## Screening crystals that contain magnesium by band gap

We set out to find which of 10 crystals that contain magnesium has a band gap of 1.32 eV, within 0.20 eV, calculating the band gap with r2SCAN in VASP for one candidate at a time. Earlier calculations have already given the formation energy for every candidate, and these values are collected in the following table.

\begin{tabular}{lr}
\hline
candidate & formation energy (eV/atom) \\
\hline
Mg4TeSe2S (Cm) & -1.392 \\
MgZnSiO4 (C2/m) & -2.606 \\
MgB2H8 (P4\_2nm) & -0.221 \\
Sr7Mg (P-6m2) & 0.054 \\
MgTe2 (Pa-3) & -0.712 \\
Mg4CdO5 (I-4m2) & -2.537 \\
MgCd5Te6 (C2/m) & -0.486 \\
MgSnPbTe3 (P3m1) & -0.561 \\
Mg3Sc (P6\_3/mmc) & 0.244 \\
SrMgHfTiO6 (F-43m) & -3.217 \\
\hline
\end{tabular}

Earlier results for crystals that contain magnesium show that those with a higher formation energy mostly have a smaller band gap, and this was used to guide the choice of candidates. A first calculation, for MgZnSiO4, yielded a band gap of 4.08 eV. That was higher than wanted, so the search continued with MgTe2, which has a higher formation energy at -0.712 eV/atom. Its result was 1.38 eV. With this result the sought crystal had been found, and no further candidates were examined.